For Ge2SiN4 (I-42d), the biaxial strain in the (001) plane is sought at which the volume per atom equals 10.834 Å³ to within 0.008 Å³. The volume per atom is calculated with PET-OMat-S using UPET. Calculations could be carried out only at the following settings: -1.5, -1, -0.5 and 0 %.

At -1 %, the result was 10.883 Å³. It is known that stretching a crystal usually gives it more volume. As the present value is too high, the search moved to -1.5 %, which gave 10.832 Å³. The target is thus met within the tolerance, and the search concludes. Interpolating between the runs, exactly 10.834 Å³ would be reached at about -1.480 %.